**Searching over biaxial strain in the (001) plane for a target in-plane stress in AlNi (CsCl type)**

Our question: at what biaxial strain in the (001) plane does the in-plane stress of AlNi (CsCl type) reach -1.9 GPa, within 0.2 GPa? We answer it with revPBE calculations in GPAW. Runs are possible at -1.5, -0.75, +0.75 and +1.5 %, and at no other setting.

We start at +1.5 %. The result is 2.2 GPa.

We are too high at the moment. Recall that more stretching needs more tensile stress. This points us to +0.75 %, which gives 1.0 GPa.

Draw a straight line through the last two runs. It reaches the target at about -1.06 %. The nearest available setting is -0.75 %. It gives -0.9 GPa.

From a straight line through the last two results, we expect the target near -1.54 %. The nearest setting on offer is -1.5 %. There we get -1.9 GPa.

That meets the tolerance. No further runs are needed.